At which thickness of a hydrogen-capped film with (111) faces does the minimum direct gap of C (diamond) come to 3.46 eV, within 0.02 eV? Calculations with r2SCAN, run in GPAW 26.7.0, are used to answer this. The available settings are limited to 4.1, 6.2, 8.2 and 10.3 Å.

At 10.3 Å, the first result is 3.15 eV. An extreme setting was used first and produced a result below the target. Only one side of the range is left to search. 8.2 Å gave 3.22 eV. Not far enough yet. Continuing in the same direction, the run at 4.1 Å gives 3.45 eV. This is close enough to the target. The search was completed in three runs.

The runs are collected in the following table, in the order in which they were carried out.

```
thickness (Å)  minimum direct gap (eV)
10.3                              3.15
8.2                               3.22
4.1                               3.45
```